Search over pressure for a chosen band gap of HfGeO4 (I4_1/a)

This search sought the pressure giving HfGeO4 (I4_1/a) a band gap of 5.42 eV, within 0.04 eV. All runs used LAK with VASP. Runs were possible only at 0, 5, 10 and 20 GPa.

A first calculation at 0 GPa returned 5.05 eV. The search opened at an extreme setting. The value there was under the target, so the next run moved inward to 10 GPa, which yielded 5.30 eV. Since the last step had not gone far enough, the search continued to 20 GPa, which gave 5.51 eV. The search ended without a match. Neighbouring settings 10 GPa and 20 GPa bracketed 5.42 eV, yet both missed the tolerance. 20 GPa came nearest with 5.51 eV, and a straight line between the two results crossed the target near 15.7 GPa.